For MgMoN2 (P6_3/mmc), the pressure that gives a density of 6.71 g/cm³ within 0.02 g/cm³ is determined with PBEsol, using VASP. Calculations can be carried out at 0, 4, 8, 12 and 16 GPa and at no other settings.

At 0 GPa, a value of 6.44 g/cm³ is obtained in the first run. The value obtained so far is too low. Since pressure raises the density, 8 GPa was run next, and 6.63 g/cm³ was obtained. A straight line through the last two runs reaches the target at about 11.4 GPa. The nearest available setting, 12 GPa, gives 6.71 g/cm³. This is within the tolerance, and the search ends after three runs.